**Formation energy of TiSiO4 (P2) as a function of share of Ti replaced by Zr**

The share of Ti replaced by Zr required for TiSiO4 (P2) to have a formation energy of -2.9259 eV/atom, within a tolerance of 0.0060 eV/atom, is found through a series of PBE calculations in GPAW. Runs can be carried out at 0, 33.3, 66.7 and 100 %, and at no other setting.

A first calculation at 100 % yields -2.9636 eV/atom. The value from the first run, made at the end of the available range, is too low. The search accordingly moves to the settings that remain on one side, beginning with 33.3 %, which gives -2.8796 eV/atom.

The last two runs, joined by a straight line, point to roughly 70 %. At 66.7 %, the closest setting that can be used, the result is -2.9273 eV/atom. This satisfies the tolerance, which concludes the search.